This section describes a search for the share of Si replaced by Ge that brings the lattice parameter c of Si3Sn (R3m) to 20.32 Å, with a tolerance of 0.04 Å. All runs use PBE in GPAW. The available settings are limited to 0, 33.3, 66.7 and 100 %, and no runs are possible at other values.

At 66.7 %, a value of 20.53 Å is obtained in the first run.

The result is too high, and one run does not show which way the setting should be changed. A second run is therefore made at 100 %, giving 20.80 Å.

A linear estimate places the target at about 41 %. Since 33.3 % is the nearest setting available, the next run is made there, with a result of 20.29 Å.

This result is accepted as within the tolerance, and the search is concluded.

The table below lists each run described above, in the order of execution.

| share replaced (%) | c (Å) |
|---|---|
| 66.7 | 20.53 |
| 100 | 20.80 |
| 33.3 | 20.29 |